At which pressure does the volume per atom of Si4Ge5Pb2C (P3m1) reach 20.09 Å³, within 0.10 Å³? r2SCAN+rVV10 calculations in VASP answer this. Calculations are available only at 0, 1.5, 3, 4.5 and 6 GPa.

At 3 GPa, the starting point, the result is 20.47 Å³.
The last result is too high. As pressure lowers the volume per atom, the next candidate is 6 GPa, whose run gives 19.64 Å³.
A linear estimate through the last two points gives about 4.4 GPa, so the next run is at 4.5 GPa. It yields 20.04 Å³.
This satisfies the tolerance. No more settings are tried.